This search covers 16 crystals that contain bismuth. The aim is a formation energy of −1.47 eV/atom, within 0.10 eV/atom, calculated with vdW-DF-C09 in SIESTA, one crystal after another. Earlier calculations supply the mean nearest-neighbour distance of the candidates. They appear in the following table.

```
candidate           mean nearest-neighbour distance (Å)
GeBiSbTe4 (I-4m2)                                 3.023
GeBiSbSe4 (I-4m2)                                 2.851
In3Au8Bi (P-6m2)                                  2.817
Mg10GeBi (C2)                                     3.088
BiSe (wurtzite)                                   2.913
KNb2BiO6 (I-42m)                                  2.150
Ca2TaBiO6 (P2_1/c)                                2.104
NiAuBi2 (P-3m1)                                   2.740
Bi4Se3S3 (P2/m)                                   2.840
CuBiS2 (Amm2)                                     2.502
PbBiSbTe4 (I-4m2)                                 3.116
Sc2BiSbS4 (C2)                                    2.588
InBiTeSe2 (R3m)                                   2.899
LiBi (P4/mmm)                                     3.166
LiBiS2 (Amm2)                                     2.594
AgBiS2 (Amm2)                                     2.645
```

The choice follows a trend from earlier results: in crystals that contain bismuth, the mean nearest-neighbour distance and formation energy mostly rise together, so a larger mean nearest-neighbour distance points to a higher formation energy.

1. First candidate: GeBiSbTe4. Its formation energy comes out at −0.02 eV/atom.
2. The result lies above the target. Next is Sc2BiSbS4, whose mean nearest-neighbour distance is smaller (2.588 Å), and it yields −1.43 eV/atom.

This crystal is the one the search looks for, so it stops here.